The density of Mg3Sb2 (P-3m1) is to be brought to 3.55 g/cm³, within 0.02 g/cm³, by adjusting the share of Sb replaced by As. All runs use PET-MAD-S 1.6 in UPET 0.3.1. Only the settings 0, 25, 50, 75 and 100 % are accessible to the calculations.

At 0 %, the initial calculation yields 4.03 g/cm³. An extreme setting was used for the first run, and the resulting value exceeded the target. The remaining settings all lie on one side of it. Of these, 25 % came next and gave 3.91 g/cm³. From the last two runs, a linear estimate puts the target at approximately 100 %. The nearest setting that can be used is 100 %, which gives 3.50 g/cm³. The target lies between the results at 25 % and 100 %, so 75 % is tried next. It gives 3.62 g/cm³. No available setting meets the tolerance. The target of 3.55 g/cm³ lies between the results for 75 % and 100 %, which are neighbouring settings, yet neither result is close enough. The nearest is 100 %, with 3.50 g/cm³. Linear interpolation between the two results reaches the target at about 90 %.